Among 10 films that contain aluminium, the aim was an electron affinity of 2.62 eV to within 0.06 eV. Each candidate was calculated in turn with PBE0@PBE in GPAW. The geometries used here came from an earlier relaxation with PBE. Each candidate's band gap, taken from earlier calculations, is given in the table.

| candidate | crystal structure | film | band gap (eV) |
|---|---|---|---|
| AlGa2P2N(100) | Imm2 | 3.6 Å | 2.676 |
| AlGa2P3(100) | Cmc2_1 | 11.6 Å | 3.076 |
| Al5GaN6(10-10) | P31m | 9.4 Å | 4.742 |
| AlGaInAs3(010) | Imm2 | 10.4 Å | 2.087 |
| AlGaInP3(010) | Cm | 6.0 Å | 2.020 |
| AlIn2As2P(010) | Cm | 4.2 Å | 3.162 |
| Al2AsP(010) | Cm | 6.0 Å | 1.653 |
| AlN(110) | zinc blende | 6.2 Å | 4.433 |
| AlGaO3(11-20) | R-3 | 4.9 Å | 4.415 |
| GaAlN2(11-20) | P3m1 | 7.9 Å | 3.993 |

Among films that contain aluminium, earlier results had shown that the electron affinity was mostly smaller where the band gap was larger. We used this to pick candidates. First, AlGaInP3(010) was calculated and gave 4.26 eV. The result was above the target, so Al5GaN6(10-10) came next, at a larger band gap of 4.742 eV. It gave 2.40 eV. Following a straight line through the last two points to a band gap of about 4.420 eV, we chose AlGaO3(11-20) (4.415 eV). The result was 4.09 eV. The linear estimate pointed to a band gap of about 4.699 eV. Among the remaining candidates, AlN(110) was nearest with 4.433 eV, and it gave 2.64 eV. This was the crystal the search had been looking for, found after four runs.